**Tuning the mean nearest-neighbour distance of BaSrHfTiO6 (F-43m) by biaxial strain in the (001) plane**

The question is which biaxial strain in the (001) plane brings the mean nearest-neighbour distance of BaSrHfTiO6 (F-43m) to 2.119 Å, within 0.002 Å. It is answered with PBEsol in GPAW. Values are available at -2.4, -1.6, -0.8 and 0 %. Other settings have no entries.

The search begins at 0 %, with a result of 2.155 Å.

So far the result is too high. We know that stretching a crystal usually moves its atoms apart. This points to -1.6 %, which gives 2.130 Å.

The last two runs give a linear estimate of about -2.30 %. The next run is at -2.4 %, the nearest available setting. It gives 2.118 Å.

The result is within the tolerance, so no further run is needed.